Which of 11 crystals of space group I-4 has a Young's modulus of 36.0 GPa, within 3.0 GPa? We calculate the Young's modulus for one candidate at a time. Each run uses SevenNet-0 in SevenNet. Previous calculations provide the formation energy for all candidates. They are listed in the following table.

```json
[
  {"candidate": "ZnCdSi2Bi4", "formation energy (eV/atom)": 0.3124},
  {"candidate": "Mg4SiGeO8", "formation energy (eV/atom)": -2.5690},
  {"candidate": "HfNbSi2O8", "formation energy (eV/atom)": -2.8208},
  {"candidate": "AlGaCdSe4", "formation energy (eV/atom)": -0.7292},
  {"candidate": "Al4GaP5", "formation energy (eV/atom)": -0.6092},
  {"candidate": "Zn4SiGeO8", "formation energy (eV/atom)": -1.8225},
  {"candidate": "HfZn4SiO8", "formation energy (eV/atom)": -2.1002},
  {"candidate": "LiPbBO4", "formation energy (eV/atom)": -1.6795},
  {"candidate": "SiGeSn2O8", "formation energy (eV/atom)": -1.8119},
  {"candidate": "TlCu2BSe4", "formation energy (eV/atom)": -0.1659},
  {"candidate": "AlGaCdS4", "formation energy (eV/atom)": -0.8394}
]
```

The choice is guided by earlier results for crystals of space group I-4. In those, the formation energy and the Young's modulus mostly move in opposite directions. A higher formation energy therefore points to a lower Young's modulus. The first candidate is AlGaCdSe4. Its Young's modulus comes out as 39.1 GPa. The last result is too high. We therefore try TlCu2BSe4, whose formation energy of −0.1659 eV/atom is higher. This gives 35.6 GPa. This crystal meets the tolerance. The search ends after two runs.